At what share of Sr replaced by Mg does SrO (rock salt) have a transverse speed of sound of 4.499 km/s, within 0.100 km/s? PBEsol runs in VASP are used to find out. Runs are possible only at 0, 25, 50 and 75 %.

A first calculation at 0 % returns 3.433 km/s. Run one took an extreme setting and fell short. Settings on one side are all that is left. Trying 50 % gives 4.144 km/s. The last two results, joined by a straight line, point to about 75 %. At 75 %, the closest setting, the value is 4.779 km/s. The search ends without a match. Between the neighbouring settings 50 % and 75 % the target of 4.499 km/s is crossed, yet both results miss the tolerance. 75 % comes closest, at 4.779 km/s. Linear interpolation puts the target near 64 %.